# Workflow record: density of TaGaCu4O8 (I-4m2) controlled by pressure

The aim was to find the pressure at which the density of TaGaCu4O8 (I-4m2) reached 6.435 g/cm³, within 0.030 g/cm³. Calculations with PET-OMat-S in UPET were used to answer this. The workflow allowed runs at 0, 2, 4, 6 and 8 GPa and at no other settings.

A first calculation was made at 0 GPa. The result was 6.181 g/cm³. The current value was too low, and pressure raises the density. Accordingly, 4 GPa was chosen as the next setting. Its run gave 6.628 g/cm³. A linear estimate from the last two runs put the target at about 2.3 GPa, so the next run was made at the nearest available setting, 2 GPa. It gave 6.448 g/cm³. This was within the tolerance of the target, and the search ended after three runs.